The question here is at which biaxial strain in the (010) plane the density of Au2IBr (Amm2) reaches 8.6 g/cm³, within 0.1 g/cm³. We answer it with PBE+D3(BJ) calculations in the unnamed code. The available settings are limited to -2, -1, 0, +1 and +2 %.

The first calculation is done at 0 %. It comes out at 8.9 g/cm³. Our current value is too high, and stretching a crystal usually lowers its density. The search therefore moves to +2 %, which gives 8.6 g/cm³. This lies within the tolerance around the target of 8.6 g/cm³, and the search stops after two runs.